A minimum direct gap of 3.34 eV, within 0.08 eV, is sought among 10 crystals that contain oxygen. For this purpose, the candidates are calculated individually with the unnamed code at the PBEsol level.

The following table lists the formation energy of the candidates as determined in earlier calculations.

```
candidate	formation energy (eV/atom)
Ge3Se4O2 (P1)	-0.588
Zn2CdWO6 (Imm2)	-1.459
Si2SnO6 (C2)	-2.342
Bi2SCl2O (P-4m2)	-0.807
SrSc2HfO6 (Pmc2_1)	-3.428
NbGaO4 (P2/c)	-2.394
Ba2TaBiO6 (R-3)	-2.618
TiSnPb2O6 (P4mm)	-1.919
Sc2AlInO6 (P-6m2)	-2.874
Zr3HfO8 (Pm-3m)	-3.481
```

The choice of the next candidate was guided by earlier results for crystals that contain oxygen, according to which the minimum direct gap mostly falls as the formation energy rises.

1. Starting with Sc2AlInO6, a value of 2.74 eV is obtained.
2. With the result below the target, Zr3HfO8 is selected next for its lower formation energy of −3.481 eV/atom. This yields 3.32 eV.

As this value lies within the tolerance of the target, the search among the crystals was concluded with this candidate.